Adjusting the biaxial strain in the (0001) plane to reach a wanted density in Ta2NbN3 (P-62m)

We want the biaxial strain in the (0001) plane at which Ta2NbN3 (P-62m) has a density of 12.953 g/cm³. A deviation of up to 0.020 g/cm³ is acceptable. The calculations use PET-MAD-S 1.6 in UPET. Only the settings -1.5, -1, -0.5 and 0 % are available for the calculations.

We begin at 0 %. The result is 12.740 g/cm³. Physics helps here: stretching a crystal usually lowers its density. The current value is too low. So we move to -1 %. Its result is 12.962 g/cm³. The result agrees with the target 12.953 g/cm³ within the tolerance. We stop after two runs. For exactly 12.953 g/cm³, interpolation between the runs suggests about -0.959 %.